**What biaxial strain in the (0001) plane gives FeNi3 (R-3m) the Fermi velocity we want?**

The question here is which biaxial strain in the (0001) plane brings the Fermi velocity of FeNi3 (R-3m) to 2.654 ×10⁵ m/s, within 0.008 ×10⁵ m/s. We answer it with PBE calculations in FLEUR MaX-R8.1. The structures themselves were not relaxed in these calculations. That step had been done earlier with PBEsol. Results can be obtained for -2, -1, 0, +1 and +2 % and nothing in between.

A first calculation at 0 % yields 2.747 ×10⁵ m/s.

It is too high so far, but one run alone cannot tell us which way to move. A second run at +1 % gives 2.710 ×10⁵ m/s.

The last two runs, joined by a straight line, reach the target at roughly +2.5 %. So the next run is at +2 %, the nearest setting available, giving 2.658 ×10⁵ m/s.

That is within the tolerance, so the search ends here after three runs.

The following table gathers the runs from start to finish, in the order they were made.

| strain (%) | mean Fermi velocity (×10⁵ m/s) |
|---|---|
| 0 | 2.747 |
| 1 | 2.710 |
| 2 | 2.658 |